## Crystals that contain zinc screened for a given formation energy

The question was which of 12 crystals that contain zinc would give a formation energy of -0.56 eV/atom, with a tolerance of 0.07 eV/atom. Candidates were calculated one after the other with BLYP in SIESTA.

Earlier calculations had given the mean nearest-neighbour distance for every candidate. The values were as follows.

```
candidate          mean nearest-neighbour distance (Å)
La2ZnPd (P4/mmm)                                 3.268
MgZnSi2N4 (Pc)                                   1.853
ZnSiN2 (Pna2_1)                                  1.847
MgZn2O3 (P3m1)                                   2.019
ZnPbSeS (R3m)                                    2.549
MgZn2O3 (P6_3mc)                                 2.019
La2ZnRh (P4/mmm)                                 3.213
ZnNi3N (Pm-3m)                                   2.064
CaZn5O6 (Cm)                                     2.036
MgZnIn4O8 (F-43m)                                2.134
La2ZnAg (P4/mmm)                                 3.322
Y2ZnPt (P4/mmm)                                  3.070
```

We used a trend seen in earlier results for crystals that contain zinc: a larger mean nearest-neighbour distance mostly went with a higher formation energy.

The first candidate was La2ZnAg, whose formation energy came out at -0.33 eV/atom.

Because the last result was too high, Y2ZnPt, with a smaller mean nearest-neighbour distance of 3.070 Å, was calculated next and gave -0.95 eV/atom.

The last two results, joined by a straight line, suggested a mean nearest-neighbour distance of about 3.229 Å. The next run was therefore for La2ZnRh, at 3.213 Å, and gave -0.57 eV/atom.

This was the crystal we had been looking for, and the search ended there.